To determine the pressure that gives Lu4PdGe8 (Pmm2) a lattice parameter c of 15.41 Å (within 0.03 Å), I performed calculations with LDA in VASP 6.6.1. The available data are limited to the settings 0, 2.5, 5 and 10 GPa.

At 0 GPa, the starting point, the result is 15.95 Å.

The search has so far produced a value that is too high. As pressure usually shortens the lattice parameters, the setting to try next is 2.5 GPa. Its result is 15.79 Å.

Drawing a straight line through the two most recent points, I expect the target at about 8.4 GPa. The nearest setting I can use is 10 GPa, giving 15.40 Å.

With this result inside the tolerance, no further runs are needed. The search took three runs.